## Searching sheets that contain indium for a target energy above the bulk

We look for an energy above the bulk of 0.668 J/m², within 0.020 J/m², among 16 sheets that contain indium. One crystal is calculated at a time. The method is PBE+D3(BJ), and the program is VASP.

Each candidate has a known layer spacing from previous calculations. The table shows these values.

| candidate | form | layer spacing (Å) |
|---|---|---|
| In4TeSe2S | 2 layers | 8.4761 |
| InSbTe2S | 2 layers | 9.4191 |
| ZnIn2S4 | 2 layers | 12.3381 |
| InBr3 | 2 layers | 6.3787 |
| In6Te2Se3S | 2 layers | 8.5051 |
| MnInBiTe4 | 2 layers | 13.4044 |
| InAgI4 | 3 layers | 6.7284 |
| YInTe2Cl2 | 2 layers | 6.5636 |
| InBi2SbTe6 | 2 layers | 10.0361 |
| ScInSe3 | 2 layers | 9.6833 |
| InSb | 2 layers | 4.9332 |
| GaIn3Se3S | 2 layers | 8.1979 |
| InClO | 2 layers | 8.1229 |
| InBiSe3 | 2 layers | 9.3688 |
| InPN2 | 2 layers | 7.1967 |
| In2BiSbTe6 | 2 layers | 9.9167 |

Earlier results for sheets that contain indium show a trend. Those with a larger layer spacing mostly have a higher energy above the bulk. This trend guides the choice of candidates.

1. The first crystal tried is InPN2, with an energy above the bulk of 0.387 J/m².
2. The last result is too low. A larger layer spacing should help, so InBi2SbTe6 (10.0361 Å) is calculated. It gives 0.463 J/m².
3. The value is too low. The next crystal, ZnIn2S4, has a larger layer spacing of 12.3381 Å. The result is 0.670 J/m².

This matches the target of 0.668 J/m² within the tolerance. The search ends with this crystal.